Which strain along [110] under uniaxial stress gives SrLi4Se2I2 (P4/mmm) a band gap of 2.910 eV, within 0.004 eV, is determined here by calculations with mBJ in VASP. The crystal structures had been relaxed with PBEsol before these calculations. Runs could be performed at -2, -1, 0, +1 and +2 % and at no other settings.

At +2 %, the first run yields 2.976 eV. With the first run placed at the extreme end of the range and its result too high, the search could only move in one direction. +1 % was therefore tried next, giving 2.956 eV.

The last two runs, joined by a straight line, point to about -1.3 %. The closest available setting, -1 %, gives 2.911 eV. That result is within the tolerance, and no further runs were needed.